## How the share of Mo replaced by Nb can be chosen to give Mo (bcc) a required longitudinal speed of sound

We wish to determine the share of Mo replaced by Nb that brings the longitudinal speed of sound of Mo (bcc) to 5.38 km/s, to within 0.08 km/s. The calculations are made in UPET with PET-OMAD-S. In the present case, a calculation can be run at 0, 25, 50, 75 and 100 % only.

A first calculation is made at 75 %. The result is 4.89 km/s. This is too low. Since a single run does not tell us in which direction to go, we make a second run at 50 %, which gives 5.37 km/s. This is within the tolerance of the target, so the search ends here after two runs.